### Finding a match for a given maximum zone-centre phonon frequency without LO shift in crystals of space group Cm

Search among 12 crystals of space group Cm for a maximum zone-centre phonon frequency without LO shift of 202.9 cm⁻¹, tolerance 7.0 cm⁻¹. Method: Stillinger-Weber in LAMMPS 22 Jul 2025, one candidate per run.

For every candidate, the mean atomic mass is known in advance. It is given below.

\begin{tabular}{lr}
\hline
candidate & mean atomic mass (u) \\
\hline
Zn3Cd2Te3Se2 & 96 \\
Zn3HgSe4 & 89 \\
Zn2Cd2HgS5 & 72 \\
Zn5Cd5Se8S2 & 79 \\
Hg5Te3Se2 & 154 \\
ZnCdHgSe3 & 103 \\
ZnCdHg4Te6 & 145 \\
ZnHg2SeS2 & 102 \\
Cd2Hg6SeS7 & 108 \\
Zn3HgTe2SeS & 95 \\
Zn4Te3S & 85 \\
Zn2CdTe2Se & 96 \\
\hline
\end{tabular}

Earlier results for crystals of space group Cm show that a higher mean atomic mass mostly goes with a lower maximum zone-centre phonon frequency without LO shift. This guides the choice.

First candidate: Zn3Cd2Te3Se2. Its maximum zone-centre phonon frequency without LO shift is 302.2 cm⁻¹. Too high, so we look for a higher mean atomic mass. ZnCdHg4Te6 has 145 u. It gives 248.4 cm⁻¹. Too high. Next is a crystal with a higher mean atomic mass: Hg5Te3Se2, at 154 u. It gives 207.2 cm⁻¹. This is the crystal that was looked for. The search ends after three runs.